The question here is which pressure brings the density of Al2O3 (C2/m) to 3.787 g/cm³ within 0.009 g/cm³. It is answered with PET-OMAD-S+D3(BJ) calculations in UPET. The choice is limited to 0, 2.5, 5, 7.5 and 10 GPa, because runs were possible only at these settings.

We start at 0 GPa, which gives 3.649 g/cm³. Up to this point the value was too low. It is known that pressure raises the density, so the search moved to 2.5 GPa and obtained 3.697 g/cm³. The last two runs give a linear estimate of about 7.2 GPa. The nearest setting to this is 7.5 GPa, where the result is 3.787 g/cm³. This meets the target within the tolerance, which ended the search.